Which strain along [0001] under uniaxial stress yields the wanted density in LaAuGe (P6_3mc)

At what strain along [0001] under uniaxial stress does the density of LaAuGe (P6_3mc) reach 9.42 g/cm³, within 0.01 g/cm³? Calculations with r2SCAN in the unnamed code answer this. The choice of setting is limited to -0.8, 0, +0.8 and +1.6 %.

A first calculation at 0 % gives 9.46 g/cm³. The value so far is too high. Since stretching a crystal usually lowers its density, the next setting is +0.8 %. It gives 9.42 g/cm³. Close enough to the target of 9.42 g/cm³. The search ends after two runs.